Using PBEsol+D3(BJ) in SIESTA, we calculate the band gap of 12 crystals that contain selenium one by one until one reaches 1.359 eV within 0.030 eV. We take the crystal structures as relaxed with PBE and do not relax them again. We start from the mean atomic mass, which the table gives for each candidate.

| candidate | structure | mean atomic mass (u) |
|---|---|---|
| Rb3KSe2Br12 | P-4m2 | 78 |
| K2SeBr6 | I4/mmm | 71 |
| CdHgTeSe | P3m1 | 130 |
| KInSe2 | I-42d | 78 |
| Mg4ZnHg3Te6Se2 | Cm | 105 |
| Mg4Zn3HgTe6Se2 | Cm | 89 |
| Zn5CdSeS5 | P3m1 | 57 |
| Mg2ZnHgTe3Se | Aem2 | 97 |
| AlAgSeS | Cc | 61 |
| Mg2Zn2Te3Se | Pmm2 | 80 |
| Zn5TeSeS3 | Imm2 | 63 |
| Zn3Se2S | P3m1 | 64 |

Earlier results for crystals that contain selenium show that those with a higher mean atomic mass mostly have a smaller band gap. This guides the choice of candidates.

The first candidate is CdHgTeSe, and its band gap comes out as 0.000 eV.

Since the value lies below the target, we choose a lower mean atomic mass and calculate Zn3Se2S (64 u), which gives 1.355 eV.

The search therefore ends with this crystal after two runs.